**GaIn2 (Fmmm): setting the work function by thickness of a film with (010) faces**

For GaIn2 (Fmmm), runs with PBEsol in VASP search for the thickness of a film with (010) faces that brings the work function to 4.099 eV, within 0.010 eV. At settings other than 4.8, 7.2, 9.5 and 11.9 Å, no runs can be done.

With 9.5 Å as the starting point, the value is 3.991 eV. One point cannot show which way raises the value, so a second run is made at 11.9 Å: 3.975 eV. The last step led away from the target. Reversing to 4.8 Å gives 4.238 eV. Since 4.8 Å and 9.5 Å bracket the target, 7.2 Å is tried next and yields 4.093 eV. The target of 4.099 eV is met within the tolerance, and the search is complete after four runs.